Which of 8 crystals that contain rubidium has a formation energy of -2.675 eV/atom, within 0.090 eV/atom? We calculate the formation energy one candidate at a time with PET-MAD-S 1.6 in UPET. For each candidate, the table gives the volume per atom known from earlier calculations.

| candidate | structure | volume per atom (Å³) |
|---|---|---|
| Rb4VGaF12 | P-3m1 | 16.448 |
| Rb2CaZnBr6 | Fm-3m | 32.355 |
| Rb2CdICl3 | Immm | 36.336 |
| Rb3KBi8 | P-4m2 | 36.863 |
| RbAsF6 | R-3 | 15.014 |
| RbTiCuN2 | P-4m2 | 16.821 |
| Cs3RbCl4 | Im-3m | 34.482 |
| RbN3 | P4/mmm | 19.637 |

We let earlier results guide the choice: for crystals that contain rubidium, the formation energy is mostly higher where the volume per atom is larger. RbTiCuN2 comes first. Its formation energy is -0.678 eV/atom. The value lies above the target, so the next candidate has a smaller volume per atom: RbAsF6 at 15.014 Å³, giving -2.673 eV/atom. This meets the target -2.675 eV/atom, so this crystal is the one we look for. The search ends after two runs.